Tuning the transverse strain of Sc2GaInO6 (Cm) by strain along [010] under uniaxial stress

The aim is the strain along [010] under uniaxial stress that brings the transverse strain of Sc2GaInO6 (Cm) to −0.119 % within 0.010 %. The calculations use MACE-MPA-0 in MACE 0.3.16. Calculations are available only at -1.5, -0.75, +0.75 and +1.5 %.

Starting at +1.5 %, we obtain 0.048 %.

The first run sat at the edge of the available settings and exceeded the target. The search therefore moved inward to −0.75 %, where the result was −0.119 %.

With this, the search for −0.119 % is complete after two runs.